# Which biaxial strain in the (001) plane gives ZrHfO4 (P-4m2) the maximum zone-centre phonon frequency without LO shift we want?

The task is to find the biaxial strain in the (001) plane at which ZrHfO4 (P-4m2) has a maximum zone-centre phonon frequency without LO shift of 618.68 cm⁻¹, within 2.00 cm⁻¹. I use MACE-MPA-0+D3(BJ) in MACE 0.3.16 for the calculations. Keep in mind that the calculations cover just 0, +1.2, +2.4 and +3.6 %. Values in between were not computed.

Starting at +1.2 %, I obtain 626.92 cm⁻¹. I am above the target and do not yet know in which direction to go. At +2.4 % I get 618.68 cm⁻¹. This is within the tolerance of the target, so I stop here after two runs.